### Setting the mean nearest-neighbour distance of W5Mo2 (I4/mmm) by adjusting the biaxial strain in the (001) plane

Question: for which biaxial strain in the (001) plane is the mean nearest-neighbour distance of W5Mo2 (I4/mmm) equal to 2.727 Å, within 0.002 Å? I settle it with calculations at the PET-MAD-S 1.6 level in UPET. I can only carry out calculations at -1.2, 0, +1.2 and +2.4 % and at no other setting.

Starting at +2.4 %, I get 2.768 Å. With the value too high, I use the fact that stretching a crystal usually moves its atoms apart and pick 0 % next. This gives 2.740 Å. A straight line through the last two runs reaches the target at about -1.1 %. The nearest available setting is -1.2 %, which gives 2.726 Å. With this I have met the target of 2.727 Å after three runs.